The lattice parameter a of MnSi (P2_13) as a function of the share of Si replaced by Ge

At what share of Si replaced by Ge does the lattice parameter a of MnSi (P2_13) come to 4.47 Å, within a tolerance of 0.01 Å? This is settled by calculations at the PBEsol level in the unnamed plane-wave code. Calculations are, however, available only at 0, 25, 50, 75 and 100 %, so the answer must be drawn from these settings alone.

The calculation at 50 % returns 4.56 Å. The value exceeds the target. Since one run alone does not reveal the direction of change, a further calculation is performed at 100 %, yielding 4.68 Å. The change moved the value away from the target, and 0 %, on the opposite side, is tried next. This yields 4.47 Å. The target of 4.47 Å is thereby met to within the tolerance, and the search stops here.